Among 13 crystals of two elements, we search for one with a volume per atom of 34.57 Å³, within 1.00 Å³, calculating each candidate in turn with PBE in VASP.

The mean atomic mass of every candidate is already known, as the table below lists.

\begin{tabular}{lrr}
\hline
candidate & structure & mean atomic mass (u) \\
\hline
RbBr & rock salt & 82.69 \\
Al3N2 & R-3m & 21.79 \\
Si3C & Cu3Au type & 24.07 \\
LaSb & rock salt & 130.34 \\
Ag2B3 & P-3m1 & 49.63 \\
Te2O & P6/mmm & 90.40 \\
Si3Ge & Im-3m & 39.22 \\
Na2P & I4/mmm & 25.65 \\
NaH6 & P1 & 4.15 \\
Ca2S & cubic Laves & 37.41 \\
CdTe & WC type & 120.00 \\
SiAs3 & Im-3m & 63.21 \\
SiC & I4/mmm & 20.05 \\
\hline
\end{tabular}

Earlier data on crystals of two elements suggest that the mean atomic mass and the volume per atom rise together: a higher mean atomic mass mostly comes with a larger volume per atom. The choice of candidates follows this. First up is Te2O, yielding 21.75 Å³. Since the value lies below the target, we choose LaSb for its higher mean atomic mass, 130.34 u. Its result is 35.13 Å³. This crystal fits the target, and the search finishes after two runs.